The question was what biaxial strain in the (11-20) plane brings the maximum zone-centre phonon frequency without LO shift of SiC (wurtzite) to 778 cm⁻¹, give or take 2 cm⁻¹. I searched for the answer with PBEsol in VASP. Any run I do has to be at one of 0, +0.8, +1.6 and +2.4 %, as no other settings are possible.

At 0 %, the first result was 826 cm⁻¹. The value from my first run was too high, and that run had used the last setting available in that direction. That left one side only, so I tried +1.6 % and got 794 cm⁻¹. From a linear estimate based on the last two results, the target should lie near +2.40 %. I ran the closest available setting, +2.4 %, and got 779 cm⁻¹. This meets the target of 778 cm⁻¹ within the tolerance, and I ended the search after three runs.

The table below collects the runs described above, in the order in which I made them.

| strain (%) | max. phonon at Γ, no LO shift (cm⁻¹) |
|---|---|
| 0 | 826 |
| 1.6 | 794 |
| 2.4 | 779 |